For SiO2 (P3_121), we search for the biaxial strain in the (0001) plane that brings the volume per atom to 13.535 Å³, accepting any result within 0.020 Å³. All runs use PBE in Quantum ESPRESSO. Runs are available at -0.5, 0, +0.5 and +1 % and at no other settings.

The search opens with a run at 0 %, which gives 13.365 Å³.

The value obtained so far is too low. Since stretching a crystal usually gives it more volume, the next run uses +0.5 %, which gives 13.492 Å³.

Since the last step helped but did not go far enough, we move on in the same direction to +1 %. The result is 13.610 Å³.

No setting reaches the target of 13.535 Å³. It lies between the results for the neighbouring settings +0.5 % and +1 %, but neither is within the tolerance. The closest is +0.5 %, with 13.492 Å³. A straight line between the two results would reach the target at about +0.68 %.